We want to find the biaxial strain in the (0001) plane at which the density of Si3Sn2C (P3m1) comes to 4.27 g/cm³, to within 0.01 g/cm³, and use rev-vdW-DF2 calculations in VASP for this purpose. The calculations can only be run at the following settings: 0, +1.5, +3 and +4.5 %.

We start at 0 % and obtain 4.37 g/cm³. Our current result is too high. We know from physics that stretching a crystal usually lowers its density. This points to +3 % as the next setting, and the calculation gives 4.17 g/cm³. Drawing a straight line through the last two results, we expect the target near +1.5 %. We run the closest available setting, +1.5 %, and obtain 4.27 g/cm³. This is within the tolerance of the target, so the search ends here.